Among 13 crystals of three elements, we look for one whose minimum direct gap comes to 1.0 eV, allowing 0.1 eV. The minimum direct gap is obtained with WC in GPAW, candidate by candidate.

Values of the formation energy, known from earlier calculations, are available for all candidates and are gathered below.

| candidate | structure | formation energy (eV/atom) |
|---|---|---|
| SrMgF4 | P4/mmm | −3.56 |
| Ba3PbO4 | Amm2 | −2.23 |
| ZnCdSe2 | P-4m2 | −0.61 |
| KMgBi | P4/nmm | −0.52 |
| Al3SbAs2 | P3m1 | −0.32 |
| NbRhPb | half-Heusler | −0.18 |
| ScAlN2 | R-3m | −1.64 |
| ZnCdSe2 | R3m | −0.59 |
| ZrCoAs | half-Heusler | −0.94 |
| CdPbSe2 | P-4m2 | −0.37 |
| GaInO3 | P6_3/mmc | −1.77 |
| ScPdSb | half-Heusler | −1.08 |
| CdPbS2 | Pmn2_1 | −0.50 |

Within crystals of three elements, earlier results show the minimum direct gap mostly falling as the formation energy rises, so that a higher formation energy points to a smaller minimum direct gap. This guides the selection.

The first candidate is CdPbS2, whose minimum direct gap comes out at 1.4 eV. Since the value exceeds the target, the search moves to NbRhPb, whose formation energy of −0.18 eV/atom is higher. Its result is 1.0 eV. With this result inside the tolerance, the search among the crystals stops here.